Calculations with PBEsol in VASP 6.6.1 were used to find the pressure that brings the change in volume per atom of Al2GaInSb4 (Pmm2) to -1.8 % within 0.2 %. Calculations are available only at 1, 2, 3 and 4 GPa.

The first run, at 3 GPa, gives -5.1 %. Too low. With only one run, the direction is unknown, so 2 GPa was tried next. The result is -3.6 %.

A straight line through the last two runs reaches the target at about 0.8 GPa. The nearest available setting is 1 GPa, which gives -1.9 %. The result agrees with the target of -1.8 % within the tolerance, so no further runs were made.

The complete set of runs, in the order performed, is given in the following table.

\begin{tabular}{lr}
\hline
pressure (GPa) & change in volume (\%) \\
\hline
3 & -5.1 \\
2 & -3.6 \\
1 & -1.9 \\
\hline
\end{tabular}